Step by step: reaching a chosen volume per atom in Ti2NiIrSi2 (Pmn2_1) by changing the biaxial strain in the (100) plane

Here we search for the biaxial strain in the (100) plane that gives Ti2NiIrSi2 (Pmn2_1) a volume per atom of 13.357 Å³, with a tolerance of 0.040 Å³, by running r2SCAN calculations in VASP 6.6.1. Runs are available at -3, -1.5, 0, +1.5 and +3 % and at no other settings.

We start at 0 % and get 13.800 Å³.

The result is too high, and stretching a crystal usually gives it more volume. Following that, we choose -1.5 % for the next run and obtain 13.590 Å³.

A linear estimate from the last two runs points to about -3.2 %. The nearest setting available is -3 %, and there the result is 13.373 Å³.

This lies within the tolerance, so we are done.